**The ionisation energy of films that contain nitrogen and the search for a target value**

Which of 13 films that contain nitrogen has an ionisation energy of 6.92 eV, within 0.09 eV? This is found by calculations with PBE0@PBE in GPAW, one candidate at a time. The crystal structures were relaxed beforehand with PBE. This is a different method. Earlier work provides band gap for each candidate, as listed in the following table.

```
candidate           crystal structure                    film  band gap (eV)
GaN(110)                  zinc blende                   9.7 Å            3.3
Al8SbAs4P2N(11-20)                  –   8 Å, N at the surface            2.6
AlNO4(100)                        I-4                   6.9 Å            5.1
Al3PN2(110)                    Cmc2_1                   5.0 Å            3.5
YAl2InN4(11-20)                  P3m1                   5.1 Å            2.5
Ge15As2N18(0001)                    –  8 Å, As at the surface            2.8
ZnSiN2(11-20)                    P3m1                   4.6 Å            3.2
Ta3N5(001)                       Cmcm                   5.2 Å            2.5
SiGeN2O(100)                     P2_1                   9.7 Å            5.0
Si2CN4(100)                      Aea2                  11.1 Å            5.9
AlGaIn2N4(11-20)                 P3m1                   5.1 Å            2.3
GaInN2(110)                     I-42d                   5.1 Å            2.2
Si2N2O(010)                    Cmc2_1                  11.1 Å            5.3
```

Earlier results are available for films that contain nitrogen. They show that those with a larger band gap mostly have a higher ionisation energy, and the candidates are chosen accordingly.

A first calculation is made for SiGeN2O(100). It gives 8.11 eV. This is too high. So a crystal with a smaller band gap is taken next: GaN(110), with 3.3 eV. It gives 7.02 eV. The target is placed at a band gap of about 3.1 eV by a straight line. The nearest candidate left is ZnSiN2(11-20), with 3.2 eV. It gives 6.97 eV. The target of 6.92 eV is met by this crystal. The search stops here.